# Search for a target bulk modulus among crystals of four elements

To find which of 15 crystals of four elements reaches a bulk modulus of 228.62 GPa to within 8.00 GPa, candidates were calculated in turn using PET-OMat-S as implemented in UPET. For each candidate, the mean nearest-neighbour distance had already been calculated. These values are as follows.

| candidate | mean nearest-neighbour distance (Å) |
|---|---|
| CoNiPd2Ge2 (P-6m2) | 2.4946 |
| Sc2Al2InN5 (C2/c) | 2.1106 |
| Hf2NbAlO8 (Cmm2) | 1.9850 |
| HfCoCu2Se4 (I-42m) | 2.4367 |
| AlIn2SbP2 (I4mm) | 2.6156 |
| SrCaAsCl (Pmmm) | 2.9187 |
| Ni2Pt4SiGe2 (Amm2) | 2.4227 |
| La2VCuO6 (P4/mmm) | 2.0769 |
| MnCdTeSe (P3m1) | 2.8317 |
| CoPd3Si2Ge2 (P4mm) | 2.4886 |
| ZrTi2VN4 (P2/m) | 2.1351 |
| Mg5Zn3Se7S (R3m) | 2.5166 |
| CaMgFe4O8 (R3m) | 2.0063 |
| ScAl2Ga2N5 (C2/m) | 2.0588 |
| Zn2Pb3Se2S3 (Cm) | 2.5134 |

The choice was guided by earlier results for crystals of four elements, in which a larger mean nearest-neighbour distance usually accompanied a lower bulk modulus. The initial candidate, MnCdTeSe, has a calculated bulk modulus of 53.15 GPa. The value being too low, the search turns to ZrTi2VN4, which has a smaller mean nearest-neighbour distance (2.1351 Å). Its calculated value is 251.55 GPa. Too high a value calls for a larger mean nearest-neighbour distance, so Ni2Pt4SiGe2, with 2.4227 Å, follows and gives 172.21 GPa. The search ended without a match. Taken together, the results and the rule that guided the search place the sought crystal at a mean nearest-neighbour distance between 2.1351 Å and 2.4227 Å, yet none of the remaining candidates falls within that interval. The closest value obtained was that of ZrTi2VN4, at 251.55 GPa.